Finding the biaxial strain in the (0001) plane that gives W3MoSe4S4 (P3m1) a chosen effective electron mass

This section looks for the biaxial strain in the (0001) plane at which W3MoSe4S4 (P3m1) has an effective electron mass of 0.475 mₑ. A deviation of 0.006 mₑ is allowed. The calculations use PBE+D3(BJ) in GPAW. The calculations can only be done at -3, -2, -1 and 0 %.

I started at 0 %. This gives 0.565 mₑ. A value above the target at the end of the range leaves only one direction open. The run with −2 % comes next and gives 0.474 mₑ. This result is within the tolerance of the target. The search ends here.